Search among crystals that contain boron for a set effective hole mass

This entry records a search among 8 crystals that contain boron for one with an effective hole mass of 2.27 mₑ, within 0.02 mₑ. Candidates are calculated one after another with r2SCAN+SOC, using the unnamed code. The minimum direct gap of each candidate, known from earlier calculations, is listed below.

| candidate | structure | minimum direct gap (eV) |
|---|---|---|
| B3SbAsP | P3m1 | 1.6 |
| ScIn2BN4 | P3m1 | 0.9 |
| AlCu2BSe4 | I-4 | 1.8 |
| GaCu2BSe4 | I-4 | 1.3 |
| InCu2BSe4 | I-4 | 0.9 |
| BN | wurtzite | 9.0 |
| InBN2 | R3m | 1.2 |
| YB3O6 | Ibam | 5.9 |

For crystals that contain boron, previous results suggest that the effective hole mass is mostly larger when the minimum direct gap is larger, and the candidates are chosen with this in mind. Starting with InCu2BSe4, the result is 0.28 mₑ. This is too low, so a crystal with a larger minimum direct gap is tried next: YB3O6, whose minimum direct gap is 5.9 eV. It gives 2.28 mₑ. The search is complete after two runs, as this is the crystal sought.